Target: formation energy = −0.94 eV/atom ± 0.10 eV/atom. Candidates: 11 crystals that contain cadmium. Method: revPBE in SIESTA 5.4.2, one candidate per run. Values of mean atomic mass, already known for all candidates, are as follows.

```
candidate	structure	mean atomic mass (u)
Zn2CdPb	F-43m	113
CdPbSe2	R-3m	119
HfCdSi2O7	C2	42
CdHgSeS	Pmm2	106
Mg2CdPb	F-43m	92
LiY3Cd2Pd2	R-3m	89
ZnCd3O4	Pm-3m	58
TiCdSi2O7	C2	30
BeCd2HgSe4	Pm	94
InCd2N	Cmcm	88
Ga2CdSe4	I-4	81
```

Earlier results for crystals that contain cadmium show that those with a higher mean atomic mass mostly have a higher formation energy. This guides the choice of the next candidate. Run 1: CdPbSe2, −0.56 eV/atom. Since the value lies above the target, CdHgSeS is chosen for its lower mean atomic mass of 106 u. It yields −0.49 eV/atom. For CdHgSeS the value departs from the target against the expected trend. Factors other than the mean atomic mass evidently contribute, and the search proceeds. Since the value lies above the target, Mg2CdPb is chosen for its lower mean atomic mass of 92 u. It yields 0.03 eV/atom. Contrary to the guide, Mg2CdPb moves the result away from the target. The mean atomic mass is therefore not the only factor, and the search goes on. Since the value lies above the target, ZnCd3O4 is chosen for its lower mean atomic mass of 58 u. It yields −0.99 eV/atom. This crystal is the one sought, and the search ends after four runs.